## Finding the thickness of a hydrogen-capped film with (10-10) faces that gives Ge3Sn (P-3m1) its wanted electron affinity

This search asks at which thickness of a hydrogen-capped film with (10-10) faces Ge3Sn (P-3m1) reaches an electron affinity of 4.05 eV, within 0.02 eV. CP2K with PBE+D3(BJ) supplies the values. Before these calculations, the crystal structures were relaxed with PBEsol. Only the settings 3.6, 7.2, 10.8 and 14.4 Å are available for a run, and the search stays within them.

The first run, at 3.6 Å, gives 3.69 eV.
The search starts at the end of the available range, but the value there is too low. As a result, every remaining candidate lies on one side, and 10.8 Å comes next. It yields 4.06 eV.
The search ends here, since the result matches 4.05 eV within the tolerance.